For Ta3NbO10 (Amm2), the pressure giving a band gap of 3.49 eV, within 0.02 eV, is located through r2SCAN calculations in VASP. The calculations used structures previously relaxed with PBEsol. Runs are possible only at 0, 1.5, 3 and 4.5 GPa.

A first calculation at 3 GPa yields 3.42 eV. Below target, direction unknown. Next run at 1.5 GPa: 3.30 eV.

A linear estimate from the last two runs puts the target at about 3.9 GPa. The run at 4.5 GPa, the closest setting, gives 3.48 eV. This is close enough to 3.49 eV. The search is complete.

The table gives every run from the preceding steps, ordered as they were performed.

| pressure (GPa) | band gap (eV) |
|---|---|
| 3 | 3.42 |
| 1.5 | 3.30 |
| 4.5 | 3.48 |